**Adjusting share of As replaced by P to reach a specified mean nearest-neighbour distance in Hg2GeSnAs4 (I-4)**

The aim is to find the share of As replaced by P at which Hg2GeSnAs4 (I-4) has a mean nearest-neighbour distance of 2.432 Å, within 0.005 Å. Each run is an r2SCAN calculation in VASP 6.6.1. Calculations are limited to 0, 25, 50, 75 and 100 %.

The search begins at 0 %, which gives 2.529 Å.

The value from the first run, taken at a range limit, exceeds the target. The search continues on the one open side with 25 %, which gives 2.465 Å.

The change was in the right direction but too small. A run further on, at 75 %, yields 2.433 Å.

That meets the target of 2.432 Å. Search complete.